A screen of crystals of space group P3m1 for a chosen density

We want to find which of 11 crystals of space group P3m1 has a density of 8.51 g/cm³, within 0.20 g/cm³. We calculate the density for one candidate at a time with PET-MAD-S 1.6 in UPET 0.3.1. We already know the mean atomic mass of all candidates, as the following table shows.

```
candidate   mean atomic mass (u)
Hg3TeSe2                  147.89
ZrCuN2                     45.70
NbSnPbC                   107.71
YAl4BN6                    24.31
TaSiSnC                    84.94
SiSnC                      52.94
Mg2ZnCdO4                  36.30
Ge7SnPb4                  121.33
GaCdCuO3                   48.95
Si5Sn3                     62.07
AlGa3In2P6                 54.30
```

Earlier results for crystals of space group P3m1 show that those with a higher mean atomic mass mostly have a higher density. I use this to guide the choice. We start with YAl4BN6, whose density comes out at 3.73 g/cm³. Since the last value is too low, the next candidate is NbSnPbC, with a higher mean atomic mass of 107.71 u. We obtain 8.48 g/cm³. The search stops here, after two runs, because this crystal meets the target closely enough.